This section determines which share of O replaced by Se brings the mean nearest-neighbour distance of Cu2O (Pn-3m) to 2.274 Å within 0.020 Å, using HSE06 in the unnamed code. Calculations are available only at 0, 25, 50, 75 and 100 %.

At 0 %, the starting point, the value is 1.854 Å.

A value that is too low at the extreme setting of the range leaves only one direction open. The search continued with 25 % and obtained 1.906 Å.

This moved toward the target without reaching it. Continuing in the same direction to 50 % gives 1.922 Å.

The last step went in the right direction but not far enough, so the next run is made further on, at 75 %. It gives 2.099 Å.

A linear estimate from the last two runs places the target near 100 %. The closest setting that can be used is 100 %, and it yields 2.271 Å.

This meets the target 2.274 Å within the tolerance, and no further run is needed.

The following table summarises every run discussed above, listed in the order of execution.

| share replaced (%) | mean nearest-neighbour distance (Å) |
|---|---|
| 0 | 1.854 |
| 25 | 1.906 |
| 50 | 1.922 |
| 75 | 2.099 |
| 100 | 2.271 |